We want the thickness of a film with (010) faces at which CsCN (Amm2) has an electron affinity of 1.59 eV. A tolerance of 0.01 eV is allowed. The runs use PBEsol in the unnamed plane-wave code. The setting is limited to a fixed set. It can take 8.6, 11.5, 14.4 and 17.2 Å, and nothing in between.

The first run is at 14.4 Å. It gives 1.53 eV. The value is too low. We do not yet know the direction, so we try 11.5 Å. This gives 1.45 eV.

That moved away from the target. We turn around and try 17.2 Å. The result is 1.59 eV. This is within the tolerance. The search ends after three runs.